For Ba3Ti2SnO9 (P4/mmm), the pressure is sought that brings the density to 6.75 g/cm³, within 0.03 g/cm³, using PBE calculations in CP2K. Calculations are available only at 0, 4, 8 and 16 GPa.

The search starts at 8 GPa, which gives 6.49 g/cm³. So far the result is too low. Because pressure raises the density, the search moves to 16 GPa. The result there is 6.76 g/cm³. The value falls within the tolerance, and no further runs are needed.